Which of 11 crystals of space group Pmn2_1 reaches a band gap of 1.3 eV, within 0.2 eV? We answer by computing candidates in turn with HSE06 in VASP. The crystal structures were relaxed beforehand with PBEsol.

The following table gives the known mean atomic mass for all candidates.

| candidate | mean atomic mass (u) |
|---|---|
| GaAlAs2 | 61.64 |
| Li2AlGaO4 | 21.82 |
| Ni4SiGe | 55.91 |
| ZrTiO4 | 33.85 |
| Zr2SiPb | 104.43 |
| In2SeS | 85.17 |
| MgCu2SiSe4 | 61.92 |
| Ag3PS4 | 60.35 |
| MgZnO2 | 30.42 |
| AlCuTe2 | 86.43 |
| Cd2SeS | 83.96 |

Earlier results for crystals of space group Pmn2_1 show that a higher mean atomic mass mostly goes with a smaller band gap. This trend guides the choice of candidates.

We compute Zr2SiPb first and obtain 0.0 eV.

The result is too low. We therefore pick a crystal with a lower mean atomic mass: AlCuTe2, at 86.43 u. It gives 1.0 eV.

We draw a straight line through the last two results. It places the target near a mean atomic mass of 81.03 u. The nearest remaining candidate, Cd2SeS at 83.96 u, gives 1.8 eV.

The value lies above the target, so we move to a higher mean atomic mass. In2SeS has 85.17 u and gives 1.4 eV.

The target, 1.3 eV, is thus met by this crystal. In total the search took four runs.